Candidates among crystals that contain rhodium for a required volume per atom

The question is which of 9 crystals that contain rhodium has a volume per atom of 13.1 Å³, within 0.2 Å³. Candidates were calculated one after another with MACE-MPA-0 using MACE. Each candidate's mean atomic mass, known beforehand, is shown below.

```
candidate,structure,mean atomic mass (u)
RhSi,P2_13,65
La2CdRh2,P4/mbm,119
Al2NiRh,P4/mmm,54
NdRh2As2,P4/nmm,100
TaCuRh3W,R3m,123
Al4CoRh2Ru,P4mm,59
DyRh3C,Pm-3m,97
CoCu2Ag2Rh3,P1,89
Co7Rh,Amm2,64
```

The selection was guided by earlier results for crystals that contain rhodium, in which a higher mean atomic mass is mostly accompanied by a larger volume per atom.

A value of 12.8 Å³ was obtained for the first candidate, Al2NiRh. As the value fell short of the target, Co7Rh, whose mean atomic mass is higher at 64 u, was calculated next and gave 11.4 Å³. Against the rule of thumb, Co7Rh led away from the target. The mean atomic mass is thus not the sole factor, and further candidates were considered. As the value fell short of the target, RhSi, whose mean atomic mass is higher at 65 u, was calculated next and gave 13.1 Å³. This crystal is thus the one that was looked for, and no further candidates were calculated.